**Search for the pressure that gives WS2 (P6_3/mmc) the wanted lattice parameter c**

Calculations with PBE+D3(BJ) (GPAW 26.7.0) were used to establish which pressure brings the lattice parameter c of WS2 (P6_3/mmc) to 11.9801 Å, with a tolerance of 0.0200 Å. At 0, 1, 2 and 3 GPa, and at no other setting, runs could be performed.

At 0 GPa, the initial value is 12.1270 Å. Because pressure usually shortens the lattice parameters, a result that is too high points to 1 GPa as the next setting. That run gives 11.9780 Å. At 1 GPa, the value of 11.9780 Å agrees with 11.9801 Å within the tolerance.